This search finds the biaxial strain in the (001) plane that brings the in-plane stress of TiO2 (Pbca) to 4.91 GPa, with a tolerance of 0.50 GPa. All runs were done with r2SCAN in VASP. Only the settings -1.5, -0.75, +0.75 and +1.5 % can be used here, so any value in between has to be judged from these runs.

We start at -0.75 %. This gives -2.52 GPa. At this point the result is too low. It is known that more stretching needs more tensile stress. Following that, the next run uses +0.75 %, and the value there is 2.44 GPa.

A straight line through the last two runs reaches the target at about +1.50 %. The nearest available setting is +1.5 %, which gives 4.84 GPa. This is acceptably close to the target of 4.91 GPa, so the search is complete.